# Identifying, among crystals of two elements, a crystal with a specified Young's modulus

Which of 9 crystals of two elements has a Young's modulus of 270.2 GPa, to within 8.0 GPa? To answer this, the Young's modulus is calculated with PBE in CP2K 2026.2 for one candidate at a time.

Previous calculations supply the following values of the mean nearest-neighbour distance for the candidates.

| candidate | structure | mean nearest-neighbour distance (Å) |
|---|---|---|
| CdSe | rock salt | 2.8832 |
| SiGe | Cm | 2.4003 |
| ReGe2 | I4/mmm | 2.7096 |
| PtSi | NiAs type | 2.5373 |
| InSb | wurtzite | 2.8793 |
| TiO2 | P4_2/mnm | 1.9601 |
| GaPb4 | I4/mmm | 3.3803 |
| HgTe | P3_221 | 2.7697 |
| CoGe | P2_13 | 2.3803 |

Previous results for crystals of two elements indicate that the Young's modulus is mostly lower where the mean nearest-neighbour distance is larger. This relation informs the selection.

1. GaPb4 is calculated first and gives 20.1 GPa.
2. The result lies below the target. A candidate with a smaller mean nearest-neighbour distance is therefore selected, namely CoGe, at 2.3803 Å, and its calculation yields 178.8 GPa.
3. Being too low, this value points to a crystal with a smaller mean nearest-neighbour distance. TiO2, with 1.9601 Å, is calculated next and gives 275.5 GPa.

With this value, the crystal meets the target of 270.2 GPa and the search is complete after three runs.